# Locating a crystal with a given bulk modulus among crystals that contain ruthenium

In this exercise, the bulk modulus of 14 crystals that contain ruthenium is calculated one candidate at a time, using MACE-MPA-0 in MACE, until one comes within 9.00 GPa of 216.42 GPa. The table below lists the formation energy of every candidate, taken from earlier calculations.

```
candidate    structure  formation energy (eV/atom)
Co2NiRuSi8      P4/mmm                      -0.420
Pt3RuSi2Ge2         Pm                      -0.574
TaRuSe4         P2_1/c                      -0.355
Zr3Ru2MoSi3       Amm2                      -0.874
Ti3Nb2Ru5         P2/m                      -0.538
Ni3Ru4          I4/mmm                       0.118
RhRu3            P-6m2                       0.011
AlRuBi2O6           R3                      -1.608
KBa3Ru2O9     P6_3/mmc                      -1.961
Ta3Ru3SiGe2        P-6                      -0.455
CoPtRuSi6         Cmmm                      -0.410
Co2NiRu          P-6m2                       0.129
Ru2SiGe         Pmc2_1                      -0.419
RuMo3N4          P-6m2                      -0.154
```

In earlier results for crystals that contain ruthenium, crystals with a higher formation energy have usually had a higher bulk modulus. The search makes use of this trend. First, Zr3Ru2MoSi3 is calculated, giving a bulk modulus of 194.53 GPa. Too low. A higher formation energy should help, so Ti3Nb2Ru5 is next, with a formation energy of -0.538 eV/atom. It gives 215.00 GPa. This crystal meets the requirement, so no further candidates need to be checked.